## GaP (zinc blende): strain along [110] under uniaxial stress required for a target mean nearest-neighbour distance

The aim is the strain along [110] under uniaxial stress that brings the mean nearest-neighbour distance of GaP (zinc blende) to 2.3419 Å, within 0.0008 Å. Calculations with PBEsol in ABINIT answer this. Computations were restricted to -2, -1, 0, +1 and +2 %.

At 0 %, the first run yields 2.3569 Å. The value so far is too high. Since stretching a crystal usually moves its atoms apart, the next setting is -1 %, which gives 2.3493 Å. A straight line through the last two runs reaches the target at about -2.0 %. The nearest available setting, -2 %, gives 2.3421 Å. The target of 2.3419 Å is thus met within tolerance, after three runs.